Using SevenNet-l3i5 in SevenNet, we look for the biaxial strain in the (0001) plane at which CsGeCl3 (R3m) has a volume per atom of 34.43 Å³, give or take 0.07 Å³. Only the settings -1.5, -0.75, 0, +0.75 and +1.5 % can be used for runs.

At 0 %, the first calculation gives 34.72 Å³. The current value is too high. Since stretching a crystal usually gives it more volume, the next setting has to lie on the side that corrects this, which is -1.5 %. It gives 34.07 Å³. Fitting a straight line to the last two runs places the target at about -0.67 %. We take -0.75 %, the nearest available setting, which yields 34.40 Å³. This meets the target within the tolerance, and the search is complete after three runs.